The transverse strain of Sr2RuSnO6 (C2/m) is to reach -0.142 % within 0.030 %. The strain along [100] under uniaxial stress needed is found by calculations with PBEsol in VASP. Of all settings, only -1, -0.5, +0.5 and +1 % can be used for runs.

At -1 % the value is 0.328 %. As a crystal that is stretched in one direction usually shrinks across it, a value that is too high points to -0.5 %. That run gives 0.163 %. The last two runs, joined by a straight line, put the target near +0.42 %. At +0.5 %, the closest setting available: -0.161 %. That matches -0.142 % within tolerance, and the search stops here, after three runs.